### Tuning the minimum direct gap of Ga3InSe3S (P3m1) by biaxial strain in the (0001) plane

To find the biaxial strain in the (0001) plane at which Ga3InSe3S (P3m1) had a minimum direct gap of 1.87 eV, within 0.03 eV, a series of PBE0@PBE calculations was run in GPAW. The crystal structures had been relaxed with PBE+D3(BJ) before these calculations were made. Runs were possible at 0, +0.75, +1.5 and +2.25 % and at no intermediate or further settings.

The search began at 0 %, which gave 2.06 eV. At the outermost setting the value was too high. This left the settings on one side only, and of these +0.75 % was taken next. It gave 1.88 eV. The result lay within the tolerance of the target, so the search for 1.87 eV was complete after two runs.